Finding the biaxial strain in the (010) plane that gives W3MoSi8 (P2/m) a chosen density

Task: find the biaxial strain in the (010) plane that gives W3MoSi8 (P2/m) a density of 9.56 g/cm³, within 0.05 g/cm³. The answer comes from PET-MAD-S 1.6 calculations done in UPET. The search is limited to the settings -3, -1.5, 0, +1.5 and +3 %, since runs are possible there and nowhere else.

The first setting is 0 %, and it gives 9.07 g/cm³. So far the result is too low. It is known that stretching a crystal usually lowers its density. This points to −3 % as the next setting, which gives 9.57 g/cm³. That lies within the tolerance around the target of 9.56 g/cm³. The search stops here.